## NiPtGe2 (Pmc2_1): finding the right strain along [010] under uniaxial stress for a target density

So for NiPtGe2 (Pmc2_1), we're looking for the strain along [010] under uniaxial stress where the density comes out at 10.91 g/cm³, within 0.01 g/cm³. The runs are PET-OMat-S, done in UPET 0.3.1. Runs are possible at -2.4, -1.2, 0, +1.2 and +2.4 %. That's the full list.

Start with 0 %. It comes out at 10.87 g/cm³. Our value is too low. Because stretching a crystal usually lowers its density, the next step is −2.4 %. It gives 10.95 g/cm³. A linear estimate from the last two runs says about −1.2 %. Closest available is −1.2 %. It gives 10.91 g/cm³. This one is within the tolerance. So we are finished. It took three runs.